### The shear modulus of AlN (zinc blende) as a function of the share of N replaced by P

Using SIESTA 5.4.2 with PBE, runs at several settings were made to find the share of N replaced by P at which the shear modulus of AlN (zinc blende) is 95.72 GPa, within 7.00 GPa. Only the settings 0, 25, 50, 75 and 100 % were available for the runs.

The search begins at 100 %, where the result is 46.41 GPa. A value below the target was obtained in the first run, which used a setting at one end of the range. The search is therefore continued on the one remaining side, with 50 %. The result is 61.56 GPa. The last step went in the right direction but not far enough, so the next run was made further on at 0 %, which gives 118.29 GPa. Drawing a straight line through the last two results, the target would be reached at about 20 %. The closest setting available is 25 %, and it gives 80.97 GPa. Neither 0 % nor 25 % meets the tolerance, although the target of 95.72 GPa lies between their results and the two settings are neighbours. The closest result is 80.97 GPa, from 25 %. Drawing a straight line between both results gives about 15 % for the target.